At what pressure does the lattice parameter b of Si2GeO6 (C222) reach 8.8380 Å, within 0.0200 Å? This is determined by calculations with PBEsol in GPAW. Only the settings 0, 2.5, 5 and 7.5 GPa are available for runs.

The first run, at 0 GPa, gives 9.0833 Å. As pressure usually shortens the lattice parameters, and the present result is too high, the setting 2.5 GPa lies on the appropriate side. Its run gives 8.9742 Å.

A linear estimate through the two latest runs gives about 5.6 GPa. The run at the nearest setting, 5 GPa, yields 8.8505 Å. The target is 8.8380 Å, and this result falls within the tolerance. The search ends after three runs.

All runs described above are listed below in the order in which they were made.

```
pressure (GPa)   b (Å)
0               9.0833
2.5             8.9742
5               8.8505
```